Finding the biaxial strain in the (001) plane that gives CaCu2O2 (I4_1/amd) a target density

Which biaxial strain in the (001) plane brings the density of CaCu2O2 (I4_1/amd) to 4.98 g/cm³, within 0.01 g/cm³? The answer is sought with PBE in VASP. Calculations are available only at the following settings: -2, -1, 0, +1 and +2 %.

The first run, at -1 %, gives 4.91 g/cm³.

The value so far is too low. Since stretching a crystal usually lowers its density, the next run moves to -2 %, which gives 4.98 g/cm³.

The result is close enough to the target of 4.98 g/cm³, and the search stops here.